The task is to find the pressure at which the volume per atom of Rh (fcc) reaches 13.794 Å³, within 0.050 Å³. Calculations with GFN1-xTB in tblite answer this. Calculations are available only at 0, 4, 8 and 12 GPa.

The starting point is 0 GPa. There the value is 14.220 Å³. A result that is too high calls for a change of setting. The change is chosen because pressure lowers the volume per atom. 4 GPa is taken next. It yields 13.944 Å³. The straight line through the last two points gives 6.2 GPa. The nearest possible setting is 8 GPa. There the value is 13.683 Å³. No setting meets the tolerance. The target of 13.794 Å³ falls between the results for 4 GPa and 8 GPa. These two settings are neighbours. 8 GPa comes closest, at 13.683 Å³. Linear interpolation puts the target at about 6.3 GPa.

The runs described above are listed below in the order in which they were made.

| pressure (GPa) | volume per atom (Å³) |
|---|---|
| 0 | 14.220 |
| 4 | 13.944 |
| 8 | 13.683 |